### Selection from crystals that contain lanthanum on the basis of mean nearest-neighbour distance

The task is to find which of 14 crystals that contain lanthanum has a mean nearest-neighbour distance of 2.27 Å, to within 0.03 Å. The mean nearest-neighbour distance is calculated for one candidate at a time with SevenNet-0 in SevenNet. The following table gives the known mean atomic mass for every candidate.

```
candidate,structure,mean atomic mass (u)
LaLuTa2O8,C2,67.0
LaRu2P2,I4/mmm,80.6
LaCdNiSi,Cmmm,84.5
La2HfFeS6,Fm-3m,70.5
La3YTe4O4,C2,90.0
La2ScAlO6,Fm-3m,44.6
CaLaAlO4,I4mm,38.6
LaSc2Al2Bi3O12,P-4,55.1
LaSm,CsCl type,144.6
LaAl3Au,I4mm,83.4
LaTaO4,P-4m2,64.0
LaLuCu2O4,C2/m,63.1
Ba2LaTaO6,P4/mmm,69.1
NaLaSn2O6,Amm2,49.5
```

Earlier results for crystals that contain lanthanum show that those with a higher mean atomic mass mostly have a larger mean nearest-neighbour distance. This guides the choice of candidates. First candidate: La3YTe4O4, giving a mean nearest-neighbour distance of 2.56 Å. The value exceeds the target. We therefore moved to La2HfFeS6, whose mean atomic mass is lower at 70.5 u, and obtained 2.47 Å. Being too high, this points towards a lower mean atomic mass. The candidate LaSc2Al2Bi3O12, with a mean atomic mass of 55.1 u, gives 2.04 Å. The last two results, joined by a straight line, point to a mean atomic mass of about 63.3 u. LaLuCu2O4, with 63.1 u, is the closest remaining candidate and gives 1.95 Å. The result for LaLuCu2O4 moved away from the target, contrary to the rule of thumb, so the mean atomic mass is not the only factor at work. Next comes Ba2LaTaO6, chosen for its higher mean atomic mass of 69.1 u because the last result was too low, and it yields 2.29 Å. The result lies within tolerance of the target of 2.27 Å, so the search closes with this crystal.